A Debye temperature of 526 K, within 20 K, is looked for among 13 crystals of space group I4/mmm. Candidates are calculated singly with PET-OMat-S in UPET.

From earlier calculations, the following values of mean nearest-neighbour distance are available for the candidates:

| candidate | mean nearest-neighbour distance (Å) |
|---|---|
| Ba2CaN2 | 2.43 |
| BaMnBiP | 2.84 |
| ZrHf4C5 | 2.32 |
| Cd2Pt10AsP | 2.57 |
| Mn2Al | 2.41 |
| Zr2HfN3 | 2.25 |
| AgW4 | 2.73 |
| VAg8 | 2.90 |
| V3Cu2 | 2.54 |
| AlMo2 | 2.68 |
| Hf2Nb2AlN5 | 2.14 |
| Cs5Sr2Bi3 | 3.84 |
| Fe4Co5NiRu2 | 2.50 |

For crystals of space group I4/mmm, earlier results indicate that the Debye temperature is mostly lower when the mean nearest-neighbour distance is larger. This trend was applied when selecting candidates. For VAg8, the first candidate, a Debye temperature of 199 K is calculated. Since the value is too low, a smaller mean nearest-neighbour distance is looked for. Hf2Nb2AlN5 (2.14 Å) is chosen and gives 584 K. Following a straight line through the last two results, a mean nearest-neighbour distance of about 2.25 Å should fit. Zr2HfN3, with 2.25 Å, is the nearest remaining and gives 542 K. This crystal matches the target of 526 K within the tolerance and is taken as the result of the search.